Setting pressure to obtain a target mean nearest-neighbour distance for BaCl2 (fluorite)

The aim was to find the pressure at which the mean nearest-neighbour distance of BaCl2 (fluorite) reached 3.00 Å, within 0.01 Å. Calculations with PBEsol in GPAW were used to answer this. Only the settings 0, 2, 4 and 6 GPa were available for the runs.

The first run, at 4 GPa, gave 3.04 Å. The current value was too high, and pressure usually brings the atoms closer together. Accordingly, 6 GPa was chosen as the next setting. Its run gave 3.00 Å. This met the tolerance, and no further runs were needed. In total, two runs were made.